### Selecting from crystals that contain cadmium by their maximum zone-centre phonon frequency without LO shift

Using LDA in CP2K 2026.2, we calculate the maximum zone-centre phonon frequency without LO shift of 13 crystals that contain cadmium one at a time until one comes to 299.93 cm⁻¹, within 10.00 cm⁻¹.

From earlier calculations, the bulk modulus of each candidate is already known, and the table below lists these values.

```
candidate            bulk modulus (GPa)
CaCdHg6S8 (P-42m)                    62
ZnCdSeS (R3m)                        68
CdSnTeSe (Pm)                        45
ZnCd2Te3 (Imm2)                      48
CdSiS2 (P-6m2)                       65
Cs2CdSnCl6 (P4/mmm)                  34
ZnCdTe2 (R3m)                        49
Ca2CdSb (Amm2)                       44
Cd2AsCl (P3m1)                       37
Cd4HgTe5 (R3m)                       45
CdPbSeS (R3m)                        66
Zn3CdO4 (P-4m2)                     146
Cd2AsI (P3m1)                        32
```

Among crystals that contain cadmium, a higher bulk modulus has mostly gone together with a higher maximum zone-centre phonon frequency without LO shift in earlier results. This helps us decide which candidate to try.

Cd4HgTe5 goes first, with a maximum zone-centre phonon frequency without LO shift of 166.54 cm⁻¹.

To bring the result up, we choose ZnCdSeS, whose bulk modulus is higher at 68 GPa. The calculation gives 313.88 cm⁻¹.

Drawing a straight line through the last two points, we expect the target at a bulk modulus of roughly 66 GPa. CdPbSeS, with 66 GPa, is nearest among those left. Its result is 205.28 cm⁻¹.

After three runs, the search stops without finding the crystal. The rule behind the search places its bulk modulus between 66 GPa and 68 GPa, and no candidate left untried has a value there. The nearest we came was ZnCdSeS, with 313.88 cm⁻¹.